# Screening films with (11-20) faces for a crystal with a given surface energy

Using PET-OMAD-S in UPET, we calculate the surface energy of 10 films with (11-20) faces one by one until a value of 1.4 J/m², within 0.1 J/m², turns up. From earlier calculations, the mean nearest-neighbour distance of each candidate is already known:

<table>
<tr><th>candidate</th><th>crystal structure</th><th>film</th><th>mean nearest-neighbour distance (Å)</th></tr>
<tr><td>CdSnO3(11-20)</td><td>R-3</td><td>5.5 Å</td><td>2.053</td></tr>
<tr><td>GaBSb2(11-20)</td><td>R3m</td><td>6.1 Å</td><td>2.229</td></tr>
<tr><td>MoP(11-20)</td><td>WC type</td><td>8.0 Å</td><td>2.401</td></tr>
<tr><td>CdPbSeS(11-20)</td><td>R3m</td><td>6.1 Å</td><td>2.598</td></tr>
<tr><td>ZrNbCN(11-20)</td><td>P3m1</td><td>6.2 Å</td><td>2.096</td></tr>
<tr><td>Sn2SeS(11-20)</td><td>R-3m</td><td>4.1 Å</td><td>2.653</td></tr>
<tr><td>In3Au2Sn(11-20)</td><td>R3m</td><td>4.6 Å</td><td>2.820</td></tr>
<tr><td>Si2Ge5C(11-20)</td><td>P3m1</td><td>5.6 Å</td><td>2.206</td></tr>
<tr><td>Al4Bi2SbP(11-20)</td><td>P3m1</td><td>4.3 Å</td><td>2.544</td></tr>
<tr><td>CuRhO2(11-20)</td><td>R-3m</td><td>9.2 Å</td><td>1.853</td></tr>
</table>

Earlier results for films with (11-20) faces show that those with a larger mean nearest-neighbour distance mostly have a lower surface energy. We use this to guide the choice. First up is GaBSb2(11-20), which gives 0.5 J/m². Because the result is too low, CuRhO2(11-20) is calculated next. Its mean nearest-neighbour distance of 1.853 Å is smaller, and it yields 1.4 J/m². The value is within the tolerance, so the search ends with this crystal after two runs.